Using optPBE-vdW in VASP 6.6.1, the strain normal to the plane of Ti6AlNi (Pm-3) is calculated at several values of the biaxial strain in the (001) plane until it comes to 0.849 %, within 0.090 %. The available settings are -1, -0.5, +0.5 and +1 %. Runs at other values are not possible.

A first calculation at +1 % gives −0.854 %.
Current value: too low. Because a crystal that is stretched in a plane usually gets thinner across it, the search moves toward −0.5 %. Result: 0.445 %.
From the last two results, a straight line meets the target at roughly −0.97 %. The run at −1 %, the closest available, gives 0.894 %.
This is within the tolerance, so the search stops here.

The runs made so far are gathered in the following table, in order.

| strain (%) | normal strain (%) |
|---|---|
| 1 | −0.854 |
| −0.5 | 0.445 |
| −1 | 0.894 |